The aim is to find, among 10 iodine-doped crystals that contain sulfur, a crystal whose substitution energy is 2.08 eV to within 0.10 eV. Candidates are calculated one after another using r2SCAN in the unnamed code.

Values of the distance to the site's neighbours, known from earlier calculations, are listed for all candidates below.

| candidate | crystal structure | defect | mean distance to neighbours (Å) |
|---|---|---|---|
| Zn3SeS2 | P3m1 | I-doped, cell of 48 atoms | 2.8376 |
| TaSn2Se3S3 | – | I-doped, sheet, cell of 27 atoms | 3.1247 |
| Cd5Te2SeS2 | R3m | I-doped, cell of 30 atoms | 3.0810 |
| V5S4 | I4/m | I-doped, cell of 27 atoms | 2.6744 |
| Sb4Te4SeS | P1 | I-doped, cell of 30 atoms | 3.3238 |
| InS | Pnnm | I-doped, cell of 32 atoms | 3.0516 |
| Cu3AsS4 | Pmn2_1 | I-doped, cell of 32 atoms | 2.7252 |
| NaCrS2 | R-3m | I-doped, cell of 28 atoms | 2.8239 |
| Pb3SeS2 | I4/mmm | I-doped, cell of 30 atoms | 3.2820 |
| Mg4ZnHgSe2S4 | Cm | I-doped, cell of 24 atoms | 2.9073 |

Previous calculations on iodine-doped crystals that contain sulfur show that a lower substitution energy is mostly found together with a larger distance to the site's neighbours. The next candidate is chosen with this in mind.

The search starts with I-doped Zn3SeS2, and the result is 2.64 eV.

Being too high, the last result points to a larger distance to the site's neighbours. I-doped Mg4ZnHgSe2S4, with 2.9073 Å, is calculated next and gives 2.07 eV.

With this result inside the tolerance, the crystal is identified and the search stops.